Matching a set lattice parameter a for CuPd (CsCl type) by varying the pressure

The aim is to find the pressure at which the lattice parameter a of CuPd (CsCl type) reaches 2.990 Å, to within 0.003 Å. This is determined from calculations with r2SCAN in GPAW. Calculations are available only at 0, 3, 6 and 12 GPa.

At 12 GPa, the first calculation gives 2.930 Å. At this stage the result is too low. It is known that pressure usually shortens the lattice parameters, so the search moved to 3 GPa, which gave 2.972 Å. On a linear estimate from the two latest runs, the target lies near -0.9 GPa. The nearest setting is 0 GPa, giving 2.989 Å. The result is within the tolerance, and no further runs are needed.